## Pressure needed for a chosen lattice parameter c in Zn2CdHg3O6 (P3m1)

Target: a lattice parameter c of 18.09 Å for Zn2CdHg3O6 (P3m1), within 0.01 Å. Setting: pressure. Method: r2SCAN in GPAW. The available settings are limited to 0, 3, 6, 9 and 12 GPa.

First up is 0 GPa, giving 18.05 Å.

Run one used an extreme setting, and its value was too low. That leaves settings on one side only, and 6 GPa comes next, giving 18.13 Å.

The last two runs, joined by a straight line, suggest about 3.0 GPa. At 3 GPa, the nearest setting on offer, the result is 18.09 Å.

This is close enough to 18.09 Å, and the search ends.

All of the runs above appear in the following table, in order of execution.

```
pressure (GPa)  c (Å)
0               18.05
6               18.13
3               18.09
```